Finding the shear strain between [001] and [010] that gives ZrPtSi (Pnma) a chosen maximum zone-centre phonon frequency without LO shift

Using PBE in the unnamed code, we determine the shear strain between [001] and [010] at which ZrPtSi (Pnma) attains a maximum zone-centre phonon frequency without LO shift of 379.6 cm⁻¹, to within 1.0 cm⁻¹. We compute this quantity only at 0, +1.8, +3.6 and +5.4 %.

The search begins at 0 %, which yields 368.0 cm⁻¹. The search starts at one end of the range, where the value turns out too low. The remaining settings all lie on one side, and the run with +3.6 % returns 377.2 cm⁻¹. The last step goes the right way but not far enough, so we continue to +5.4 %, which gives 383.8 cm⁻¹. The search ends without a match. Setting +3.6 % gives the closest result, 377.2 cm⁻¹, while the target of 379.6 cm⁻¹ falls between the values for +3.6 % and +5.4 %. Interpolating linearly, we estimate that the target corresponds to about +4.3 %.